The question is at which pressure the lattice parameter a of LuNbO4 (P-4m2) reaches 3.511 Å, within 0.003 Å. I answer it with PBEsol calculations in GPAW. Keep in mind that the setup allows 0, 4, 8, 12 and 16 GPa and nothing else.

At 0 GPa, the first run comes out at 3.530 Å. So far the value comes out too high. I choose 8 GPa next because pressure usually shortens the lattice parameters, and it gives 3.496 Å. From the last two runs, a linear estimate gives about 4.5 GPa. The nearest available setting is 4 GPa, and there I get 3.512 Å. That result is close enough to 3.511 Å, and the search ends after three runs.